**Selection from crystals of space group P3m1 on the basis of minimum direct gap**

Which of 10 crystals of space group P3m1 has a minimum direct gap of 0.906 eV, within 0.080 eV? Candidates are calculated one by one, using r2SCAN in VASP. The mean atomic mass of each candidate is already known and is listed below.

| candidate | mean atomic mass (u) |
|---|---|
| Cd5Hg3SeS7 | 91.7 |
| Al4SbAs2P | 51.3 |
| MgHg2Te3 | 134.7 |
| AlGa4InAs6 | 72.5 |
| SnC | 65.4 |
| Sc3BN4 | 25.2 |
| Zn3Cd3Te5Se | 104.2 |
| Mg8TeSe3S4 | 42.9 |
| Al5GaP6 | 32.5 |
| CdPbTe2 | 143.7 |

In crystals of space group P3m1, earlier calculations show the minimum direct gap tending to be smaller when the mean atomic mass is higher. Candidates are chosen with this in mind.

The first candidate is Sc3BN4, with a minimum direct gap of 2.373 eV. The value exceeds the target. We therefore moved to Cd5Hg3SeS7, whose mean atomic mass is higher at 91.7 u, and obtained 0.446 eV. The last two results, joined by a straight line, point to a mean atomic mass of about 75.8 u. AlGa4InAs6, with 72.5 u, is the closest remaining candidate and gives 0.538 eV. This is below the target, so a crystal with a lower mean atomic mass was chosen next: Al4SbAs2P, whose mean atomic mass is 51.3 u. It gives 0.929 eV. That identifies the crystal sought. The search is complete after four runs.